Which of the crystals of space group P1 has the wanted band gap

Which of 9 crystals of space group P1 has a band gap of 0.84 eV, within 0.10 eV? The band gap is calculated for one candidate at a time with r2SCAN in the unnamed code.

The candidates and their known mean atomic mass are as follows:

| candidate | mean atomic mass (u) |
|---|---|
| AlGaCu2SeS3 | 49.87 |
| MgZnSn6O8 | 58.12 |
| TaV3O10 | 35.27 |
| Zn4Si3GeN8 | 33.15 |
| B3PC6N2 | 13.62 |
| Cs4GeSnI7Cl5 | 99.36 |
| InAgTeSe | 107.32 |
| HfSiGe4Sn2O16 | 41.27 |
| Li8SeS3O16 | 17.38 |

Among crystals of space group P1, those with a higher mean atomic mass mostly have a smaller band gap. Earlier results show this. The search uses it. The first candidate is HfSiGe4Sn2O16. Its band gap comes out at 3.74 eV. Since this exceeds the target, the search moves to a higher mean atomic mass. Cs4GeSnI7Cl5 has 99.36 u and gives 0.85 eV. This is the crystal sought. The search took two runs.